For Zr2HfTaSe8 (P2/m), the strain along [001] under uniaxial stress is sought at which the density equals 7.18 g/cm³, with a tolerance of 0.01 g/cm³. The values are obtained from calculations with PBE+D3(BJ) in VASP. The set of permitted settings comprises -3.6, -2.4, -1.2 and 0 % and nothing beyond these.

A first calculation is carried out at 0 % and returns 6.98 g/cm³. The result so far is too low. The relation that stretching a crystal usually lowers its density determines the side on which the search continues, and the calculation at -2.4 % yields 7.12 g/cm³. According to a linear estimate from the last two runs, the target lies at about -3.4 %. The calculation is carried out at -3.6 %, the nearest available setting, and produces 7.19 g/cm³. This result meets the target of 7.18 g/cm³: at -3.6 %, the value is 7.19 g/cm³. The search required three runs in total.